# Adjusting the pressure to bring MgGa6Ir6 (P6/mmm) to a target lattice parameter c

The task is to find the pressure for which the lattice parameter c of MgGa6Ir6 (P6/mmm) equals 8.00 Å, allowing 0.01 Å. Runs are done with PBEsol in VASP. We are restricted to 0, 4, 8 and 16 GPa. Any other setting cannot be run.

First run at 8 GPa: 7.95 Å. As the value is too low and pressure usually shortens the lattice parameters, the search moves to 0 GPa. This gives 8.05 Å. Drawing a straight line through the last two points puts the target near 4.0 GPa. The closest setting on offer is 4 GPa. Result: 8.00 Å. This is close enough to 8.00 Å, so the search ends here, after three runs.